Using the unnamed code with r2SCAN, we search for the share of Al replaced by Sn that brings the lattice parameter c of Al2Cu (I4/mcm) to 5.0658 Å within 0.0400 Å. Calculations are available only at 0, 25, 50, 75 and 100 %.

The first run, at 0 %, gives 4.8129 Å. Since the first run used an end setting and fell short, the remaining candidates lie on one side only. The next run, at 50 %, gives 5.2210 Å.

A straight line through the last two runs reaches the target at about 31 %. The nearest available setting, 25 %, gives 5.0605 Å. With this result within tolerance, the search for 5.0658 Å ends.